Share of Se replaced by Te as a means to set the mean nearest-neighbour distance of GaSe (single layer)

The target is a mean nearest-neighbour distance of 2.52 Å ± 0.01 Å for GaSe (single layer). The required share of Se replaced by Te is found from PBE runs in GPAW 26.7.0. The accessible settings are restricted to 0, 33.3, 50, 83.3 and 100 %.

The run at 50 % returns 2.54 Å. A second point is needed, as the value is too high and its trend unknown. At 83.3 %, it is 2.57 Å. A linear estimate from the last two runs points to about 28 %. We run the nearest setting, 33.3 %, and obtain 2.52 Å. With this result within tolerance, the search for 2.52 Å ends.